Screening crystals of space group P4/mmm that contain oxygen by maximum zone-centre phonon frequency without LO shift

Target: a maximum zone-centre phonon frequency without LO shift of 442.66 cm⁻¹, within 20.00 cm⁻¹. The candidates are 11 crystals of space group P4/mmm that contain oxygen. Their maximum zone-centre phonon frequency without LO shift is calculated one by one with PBE in SIESTA.

The table below shows the mean nearest-neighbour distance for each candidate. These values come from earlier calculations.

```
candidate  mean nearest-neighbour distance (Å)
SrPbO2                                  2.6110
YCd4BiO4                                2.3622
Sr2LaNbO6                               2.2702
CaCdO2                                  2.4005
BaCa2PbO                                2.7583
LaTiSO2                                 2.2485
Ba2ZrSnO6                               2.2776
Na2TaNbO6                               2.1514
Sr2NbAlO6                               2.1254
SrNb2PbO6                               2.2008
Mg2ZnCdO4                               2.2332
```

The candidates are crystals of space group P4/mmm that contain oxygen. For such crystals of space group P4/mmm that contain oxygen, earlier results link a larger mean nearest-neighbour distance with a lower maximum zone-centre phonon frequency without LO shift in most cases. The choice relies on this link. The search starts with Sr2LaNbO6. The result is 770.71 cm⁻¹. This lies above the target. The search moves to a larger mean nearest-neighbour distance. The candidate is CaCdO2 (2.4005 Å), and it gives 386.02 cm⁻¹. A linear estimate from the last two results points to a mean nearest-neighbour distance near 2.3813 Å. The closest candidate left is YCd4BiO4, with 2.3622 Å. Its result is 442.09 cm⁻¹. This crystal is the one sought. The search ends.